We seek the strain along [11-20] under uniaxial stress at which AlInCdO4 (R3m) has a volume per atom of 12.195 Å³. A deviation of 0.008 Å³ is accepted. The volume per atom is calculated with PBEsol, using VASP 6.6.1. Runs are possible at -2, -1, 0, +1 and +2 %, and at no other setting.

A first calculation at 0 % yields 12.277 Å³. So far the result is too high. It is known that stretching a crystal usually gives it more volume. The search therefore moves to -1 %. The value there is 12.235 Å³.

A straight line through the last two runs reaches the target at about -2.0 %. The nearest available setting is -2 %. It gives 12.191 Å³. This lies within the tolerance of the target, so the search ends.